Finding the biaxial strain in its plane that gives Pt4SeS7 (single layer) a desired effective electron mass

To find out which biaxial strain in its plane gives Pt4SeS7 (single layer) an effective electron mass of 0.54 mₑ, within 0.02 mₑ, we carry out a series of PBE calculations in GPAW 26.7.0. Calculations are available only at the following settings: 0, +0.5, +1 and +2 %.

The first run, at 0 %, gives 0.88 mₑ. Starting at the limit of the range, the first run gave too high a value. The remaining settings all lie on one side of it. Of these, +0.5 % comes next. Its run gives 0.76 mₑ. A linear estimate from the last two points puts the target near +1.42 %, so we run at +1 %, the closest setting, and obtain 0.66 mₑ. Drawing a straight line through the two most recent results, the target lies at roughly +1.60 %. At the nearest setting, +2 %, the result is 0.53 mₑ. That is close enough to the target of 0.54 mₑ, and the search stops.